Task: find the pressure at which the band gap of Cd3Te2Se (Imm2) reaches 2.13 eV within 0.02 eV, using PBEsol0 calculations in VASP. The geometries come from an earlier relaxation with PBEsol. Runs can be made at 0, 2, 4 and 8 GPa only.

Start at 8 GPa, which gives 2.38 eV. Since the first run, at an end setting, already gave a value that is too high, only one side is left. Next: 2 GPa, giving 2.12 eV. The target of 2.13 eV is met within the tolerance, and the search stops here. An interpolation between the runs gives about 2.23 GPa for exactly 2.13 eV.